# Screening of crystals that contain nitrogen for a target band gap

Which of 12 crystals that contain nitrogen has a band gap of 1.44 eV, within 0.10 eV, is determined by calculating the band gap for one candidate at a time with PBE+D3(BJ) in Quantum ESPRESSO.

The table below lists the formation energy of each candidate, taken from earlier calculations.

```
candidate,structure,formation energy (eV/atom)
LiNO3,R3m,-0.931
AlGa2B3As3N3,P-62m,0.048
AlB5As3N3,C2,-0.147
AlPN2,P-6m2,0.008
InB3N4,Imm2,-0.108
InN,P-6m2,0.349
LiH2N,I-4,-0.575
GaN,zinc blende,-0.555
AlB2PN2,Cm,-0.508
Sn2BrN,Pmn2_1,-0.265
Al2InBN4,Amm2,-0.106
InB3N4,P-6m2,0.803
```

Among crystals that contain nitrogen, a higher formation energy has mostly gone with a smaller band gap in earlier results. The choice of candidate is guided by this.

The search starts with AlPN2, which gives 0.00 eV. As the last value lies below the target, LiH2N, with a lower formation energy of -0.575 eV/atom, follows. It yields 3.58 eV. By linear estimate, the target corresponds to a formation energy of about -0.227 eV/atom. The next candidate is therefore Sn2BrN, whose formation energy is -0.265 eV/atom. It gives 0.28 eV. A straight line through the last two results puts the target at a formation energy of about -0.374 eV/atom. Of the remaining candidates, AlB2PN2 comes nearest (-0.508 eV/atom) and gives 0.61 eV. With the result too low, GaN is calculated next, as its formation energy of -0.555 eV/atom is lower. The value obtained is 1.69 eV. From the results so far and the rule guiding the search, a formation energy between -0.555 eV/atom and -0.508 eV/atom is indicated for the wanted crystal. No untried candidate falls in this range, and the search is ended after five runs. The closest result was obtained for GaN, with 1.69 eV.